The task was to find the share of S replaced by Se at which the mean nearest-neighbour distance of Bi2Sb2Te3S3 (Cm) reached 2.93 Å, within 0.01 Å. This was answered with calculations using PET-OMAD-S+D3(BJ) in UPET. Runs were limited to 0, 16.7, 50, 83.3 and 100 %, and the answer was sought among these settings only.

A first run was made at 50 %. It gave 2.90 Å.

The value was below the target. Since a single run gave no direction, we tried 83.3 % next, which gave 2.93 Å. This was close enough to the target, and we stopped the search at that point.